**Matching a target ionisation energy within a set of films that contain lithium**

Objective: one of 13 films that contain lithium with an ionisation energy of 5.835 eV, to within 0.100 eV. Method: PBEsol in VASP, one candidate per run.

For each candidate, the band gap is available from earlier calculations and is given in the table below.

| candidate | crystal structure | film | band gap (eV) |
|---|---|---|---|
| Li2HIO(001) | Pnma | 13.0 Å | 3.854 |
| Na3LiAgBr2Cl3(100) | Imm2 | 6.0 Å | 1.354 |
| Li5BrCl4(010) | Immm | 7.7 Å | 4.842 |
| Li2CdGe2Sn(11-20) | R3m | 4.5 Å | 0.176 |
| CaLiN(010) | Pnma | 3.6 Å | 0.228 |
| NaLiGa2Te4(100) | I-4 | 6.8 Å | 1.354 |
| Li2Cu4S3(001) | – | 8 Å, Li at the surface | 0.478 |
| LiInTe2(11-20) | P3m1 | 4.5 Å | 2.136 |
| LiSbTe2(10-10) | P-3m1 | 7.4 Å | 0.926 |
| Li2Ga2SeS3(11-20) | – | 8 Å, Se at the surface | 1.935 |
| LiBiTeSe(100) | Pmn2_1 | 4.4 Å | 1.218 |
| LiF(001) | rock salt | 10.0 Å | 6.952 |
| Li2SnN2(10-11) | P-3m1 | 10.0 Å | 0.775 |

Previous results for films that contain lithium establish a tendency for the ionisation energy to be higher where the band gap is larger. The search makes use of this.

1. The first candidate, Li5BrCl4(010), gives an ionisation energy of 6.134 eV.
2. The next candidate, Li2HIO(001), has a smaller band gap of 3.854 eV, chosen because the last result was too high. Its result is 5.834 eV.

As this result lies within tolerance of the target value, this crystal is the one sought.